Using the unnamed code with HISS, we search for the shear strain between [110] and [001] that brings the minimum direct gap of ZnS (zinc blende) to 3.728 eV within 0.020 eV. No setting other than 0, +2.25, +4.5 and +6.75 % can be sampled.

The search begins at 0 %, with a result of 3.930 eV. The opening run at the edge of the range produced a value that is too high. With one side excluded, the search continues at +4.5 %, which yields 3.772 eV. Drawing a straight line through the last two results points to about +5.8 %. The run at +6.75 %, closest to this, gives 3.670 eV. The search ends without a matching setting. Adjacent settings +4.5 % and +6.75 % bracket the target of 3.728 eV, yet both miss the tolerance. The nearer result belongs to +4.5 % (3.772 eV), and interpolation gives an estimate of about +5.5 %.

The table below summarizes every run in chronological order.

```
strain (%)  minimum direct gap (eV)
0                             3.930
4.5                           3.772
6.75                          3.670
```